**Screening of crystals that contain silicon for a target value of Young's modulus**

This search concerns 14 crystals that contain silicon, of which one with a Young's modulus within 10.00 GPa of 64.18 GPa is to be found. Each candidate is evaluated separately in VASP with HSE06. The following values of mean nearest-neighbour distance were taken from earlier calculations on the candidates.

| candidate | mean nearest-neighbour distance (Å) |
|---|---|
| SiC (P6_3mc) | 1.8801 |
| SiSn (P6_3mc) | 2.5958 |
| Hf2SiGeO8 (I-4m2) | 1.7502 |
| Ga2CdSiAs4 (I-42m) | 2.4215 |
| Mg2SiSnAs4 (I-4) | 2.4549 |
| ZrSiS4 (I4_1/amd) | 2.1998 |
| Nb2Co2SiGe (P-4m2) | 2.4189 |
| Cd2Si2SbAs3 (C2) | 2.4599 |
| ZrSiO4 (I4_1/amd) | 1.7075 |
| CdSiSbAs (I2_12_12_1) | 2.5109 |
| CdSiSb2 (I-42d) | 2.6469 |
| NbCoSi (half-Heusler) | 2.4078 |
| CdSiP2 (I-42d) | 2.3309 |
| Mg2SiPbP4 (I-4) | 2.3668 |

In earlier results for crystals that contain silicon, the mean nearest-neighbour distance and the Young's modulus mostly move in opposite directions: a larger mean nearest-neighbour distance goes with a lower Young's modulus. This trend is used in selecting the next candidate.

1. Starting with Cd2Si2SbAs3, a value of 84.44 GPa was obtained.
2. Since the value was above the target, CdSiSbAs was tried next, with a larger mean nearest-neighbour distance of 2.5109 Å. The result was 77.70 GPa.
3. To bring the value down, the search moved to a larger mean nearest-neighbour distance: SiSn, with 2.5958 Å, gave 107.85 GPa.
4. Contrary to expectation, SiSn gave a result further from the target, so the mean nearest-neighbour distance cannot serve as the sole guide. Further candidates are considered. As the last result is too high, CdSiSb2, with a larger mean nearest-neighbour distance (2.6469 Å), was calculated next and gave 69.83 GPa.

This crystal reproduces 64.18 GPa within the tolerance and is therefore the one that was looked for.